## Elastic constant C33 screening across crystals of space group P6_3/mmc that contain nitrogen

Calculations with PET-OMat-S in UPET, done one candidate at a time, were used to find which of 9 crystals of space group P6_3/mmc that contain nitrogen has an elastic constant C33 of 741 GPa, within 20 GPa.

Earlier calculations give the following volumes per atom for the candidates:

```
candidate  volume per atom (Å³)
NbVN2                      9.87
AlMoN2                     9.46
Ti2AlN                    13.27
WMoN2                     10.17
CrMoN2                     9.06
RuMoN2                    10.05
MgVN2                      9.23
Hf2AlN                    15.84
Zr2AlN                    16.58
```

Previous results for crystals of space group P6_3/mmc that contain nitrogen say that a larger volume per atom mostly means a lower elastic constant C33, at least within this group. The search relies on that.

The calculated elastic constant C33 of AlMoN2, the first candidate, is 766 GPa.

Too high. Moving to a larger volume per atom, I ran RuMoN2 (volume per atom 10.05 Å³) and got 562 GPa.

Since the value is too low, a smaller volume per atom is needed. NbVN2, with 9.87 Å³, gives 755 GPa.

This crystal meets the target within the tolerance. Total: three runs.